Target: density of Ni3Sn2S2 (R-3m) at 7.47 g/cm³ ± 0.02 g/cm³. Variable: share of Ni replaced by Co. Method PBEsol, program SIESTA. Runs are available only at 0, 33.3, 66.7 and 100 %.

Initial setting 66.7 %, result 7.39 g/cm³.

Too low. One run does not show the direction, so a second run at 100 %: 7.48 g/cm³.

This is within the tolerance around the target of 7.47 g/cm³, so the search ends here after two runs.